For WMo5 (C2/m), the mean nearest-neighbour distance depends on the thickness of a film with (100) faces. We look for the setting that gives 2.44 Å, within 0.01 Å, using r2SCAN in VASP 6.6.1. Not every setting can be computed. The runs are limited to 3.8, 7.7, 11.5 and 15.4 Å.

The search begins at 15.4 Å, and this run gives 2.64 Å. The first setting tried was the outermost one available. The value it produced was too high. Only one direction is left open. The next run uses 11.5 Å and returns 2.62 Å. That step brought us closer but did not reach the target. We go on to 3.8 Å and obtain 2.45 Å. This meets the target of 2.44 Å within the tolerance. The search took three runs.